Finding the pressure that gives LiCdH2 (P4/mmm) a chosen density

This search concerns LiCdH2 (P4/mmm). We want its density to come to 4.7 g/cm³, within 0.1 g/cm³, by choosing the pressure. Each setting is calculated with r2SCAN in GPAW. Only a fixed set of settings is available. These are 0, 2.5, 5 and 10 GPa.

The first setting tried is 0 GPa. It yields 4.3 g/cm³.

Our value is too low. It is known that pressure raises the density. This points to 2.5 GPa as the next setting. With 2.5 GPa, the value is 4.5 g/cm³.

The last two runs give a linear estimate of about 5.0 GPa. The nearest available setting is 5 GPa. There we get 4.7 g/cm³.

This result matches 4.7 g/cm³ within the tolerance. So the search is complete.